Search over strain along [110] under uniaxial stress for InAs (zinc blende). Target mean nearest-neighbour distance: 2.6235 Å within 0.0009 Å. Each run is an r2SCAN+rVV10 calculation in VASP. The choice is limited to -2.25, -1.5, -0.75 and 0 %. Runs at other settings are not possible.

First setting -1.5 %. The value comes out as 2.6260 Å.

Stretching a crystal usually moves its atoms apart. The value so far is too high. So -2.25 % is tried next. It gives 2.6217 Å. No setting reaches the target of 2.6235 Å. The neighbouring settings -2.25 % and -1.5 % give results on either side of it. Neither result is within the tolerance. The closer one is -2.25 %, with 2.6217 Å. A straight line between the two results reaches the target at about -1.94 %.